Objective: identify which of 9 crystals of space group Pm-3m has a density of 4.63 g/cm³, within 0.40 g/cm³. The density is calculated for one candidate at a time with PBE+D4 in VASP 6.6.1.

The following table gives the mean atomic mass of every candidate, which is available in advance.

```
candidate  mean atomic mass (u)
Ga                         69.7
Ca3AsP                     45.2
Sr3SnO                     79.5
Ge                         72.6
Sb                        121.8
Au                        197.0
B                          10.8
Pd3PbC                    107.7
LaB6                       29.1
```

Among crystals of space group Pm-3m, a higher mean atomic mass has mostly gone with a higher density in earlier results. The next candidate is chosen on this basis.

The search begins with Pd3PbC, which gives 11.69 g/cm³.

Above target. Selecting a lower mean atomic mass: B, mean atomic mass 10.8 u, result 2.74 g/cm³.

Joining the last two results by a straight line gives a mean atomic mass of about 31.3 u for the target. The closest candidate left is LaB6, at 29.1 u, which yields 4.83 g/cm³.

The value lies within the tolerance around the target of 4.63 g/cm³, so this crystal is the one sought.